This section finds the biaxial strain in the (001) plane at which Pd2SiGe (Pmn2_1) has a density of 8.445 g/cm³, within 0.009 g/cm³. The runs use MACE-MPA-0 in MACE. The calculations cover only the settings -0.75, 0, +0.75 and +1.5 %.

At +0.75 %, the first run gives 8.325 g/cm³. The next run uses 0 % and gives 8.385 g/cm³. This choice follows from the last result, which was too low, and from the fact that stretching a crystal usually lowers its density. A straight line through the last two points crosses the target at about -0.75 %. The run at -0.75 %, the nearest setting, gives 8.447 g/cm³. The result is close enough to the target. The search took three runs.